SnSe2 (CdI2 type): setting the band gap with the strain along [0001] under uniaxial stress

At what strain along [0001] under uniaxial stress does the band gap of SnSe2 (CdI2 type) come to 1.392 eV, within 0.001 eV? Calculations with AK13 in VASP answer this. For the geometry, we relied on structures that had already been relaxed with r2SCAN+D3(BJ). The available settings are limited to -1, 0, +1 and +2 %.

The first run, at 0 %, gives 1.361 eV. That is too low, and a single run doesn't tell us which way to go, so a second run is made at -1 %. It gives 1.307 eV. The last two runs, joined by a straight line, put the target at roughly +0.6 %. At +1 %, the closest setting to that, the result is 1.390 eV. The change helped but fell short, so we continue in the same direction to +2 %, which yields 1.392 eV. The result falls within the tolerance, so the search is finished after four runs.

For reference, here are all of these runs again, in the order they were carried out.

```
strain (%),band gap (eV)
0,1.361
-1,1.307
1,1.390
2,1.392
```